This search looks for a crystal with a lattice parameter a of 6.17 Å, within 0.02 Å, among 11 crystals of space group P-42m. Each candidate is calculated separately with Stillinger-Weber as implemented in LAMMPS.

For each candidate, the mean atomic mass is known in advance. The values are as follows.

| candidate | mean atomic mass (u) |
|---|---|
| Hg4TeSe2S | 140 |
| ZnCdHg2S4 | 88 |
| Zn4TeSeS2 | 67 |
| Zn2CdHgTe4 | 119 |
| ZnCdHg2Te4 | 136 |
| Hg4Te2SeS | 146 |
| Zn4TeSe2S | 72 |
| Zn4Te2SeS | 78 |
| Zn2CdHgS4 | 72 |
| Zn2CdHgSe4 | 95 |
| Cd4TeSe2S | 96 |

The selection relies on a trend seen in earlier results for crystals of space group P-42m: a higher mean atomic mass mostly accompanies a larger lattice parameter a. The search begins with Zn4TeSe2S, which gives 5.73 Å. The result is too low. The next candidate therefore has a higher mean atomic mass: Zn2CdHgTe4, at 119 u, which gives 6.27 Å. The result is too high. The next candidate therefore has a lower mean atomic mass: Cd4TeSe2S, at 96 u, which gives 6.11 Å. The search concludes with no crystal identified. By the guiding rule and the values obtained in three runs, the mean atomic mass of the wanted crystal should lie between 96 u and 119 u. Among the candidates not yet tried, none has a mean atomic mass in that range. Of the results, Cd4TeSe2S came closest, at 6.11 Å.